# Worked example: which share of Se replaced by S yields the wanted mean nearest-neighbour distance for Ti2TeSe3 (P3m1)

Our target is a mean nearest-neighbour distance of 2.5882 Å for Ti2TeSe3 (P3m1), with a tolerance of 0.0050 Å. The quantity to vary is the share of Se replaced by S. Calculations are done with PBE+D3(BJ) in GPAW. The calculations are limited to the settings 0, 33.3, 66.7 and 100 %.

Start with a run at 100 %. This gives 2.4818 Å. A first result below the target at the outermost setting leaves only one direction open. The search therefore turns to 33.3 % and finds 2.5448 Å. The value moved toward the target without reaching it. So we go further, to 0 %. The result is 2.5914 Å. At 0 % we obtain 2.5914 Å. This lies within the tolerance, so the answer is 0 %. The search used three runs.